### Which of the single layers has the wanted ionisation energy

The candidates are 12 single layers. The goal is an ionisation energy of 8.24 eV, within 0.06 eV. We calculate the ionisation energy of one candidate after another, with MS2 in GPAW. All structures had been relaxed with PBE+D3(BJ) first. That is a different method from the one used here. Earlier calculations give the band gap of each candidate. The table lists them.

| candidate | band gap (eV) |
|---|---|
| CdI2 | 2.8 |
| Bi2Te2Se | 1.0 |
| GaSe | 2.5 |
| MoSe2 | 1.5 |
| GeSnSe4 | 0.4 |
| WMoS4 | 1.8 |
| Al2SeS | 2.4 |
| MoS2 | 1.8 |
| SnS2 | 2.0 |
| GaSBr | 1.8 |
| CdCl2 | 4.5 |
| HfS2 | 1.5 |

The rule for single layers is simple. A larger band gap mostly comes with a higher ionisation energy. So band gap guides the search.

Start with Al2SeS. The result is 6.36 eV.

Too low. Next is CdI2, whose band gap is larger (2.8 eV). The result is 6.51 eV.

This is too low, so we need a larger band gap. CdCl2 has 4.5 eV. Its result is 8.27 eV.

So this is the crystal we wanted. It meets 8.24 eV.